A crystal with a wanted lattice parameter a among crystals of the NiAs type

Using the unnamed code and PBE, the lattice parameter a of 9 crystals of the NiAs type is calculated candidate by candidate until one reaches 4.422 Å within 0.050 Å. For every candidate, the mean atomic mass is known in advance:

| candidate | mean atomic mass (u) |
|---|---|
| NiO | 37.3 |
| CoO | 37.5 |
| FeSe | 67.4 |
| PtBi | 202.0 |
| GaAs | 72.3 |
| FeO | 35.9 |
| RhPb | 155.1 |
| AlN | 20.5 |
| FeS | 44.0 |

For crystals of the NiAs type, a higher mean atomic mass mostly goes with a larger lattice parameter a, as earlier results show. We use this to choose.

For NiO, the first candidate, the result is 2.913 Å.

Too low, then. Next is RhPb, whose mean atomic mass of 155.1 u is higher, and it yields 4.104 Å.

A straight line through the last two results puts the target at a mean atomic mass of about 186.6 u. Of the remaining candidates, PtBi (202.0 u) comes nearest and gives 4.431 Å.

With this crystal the search ends after three runs.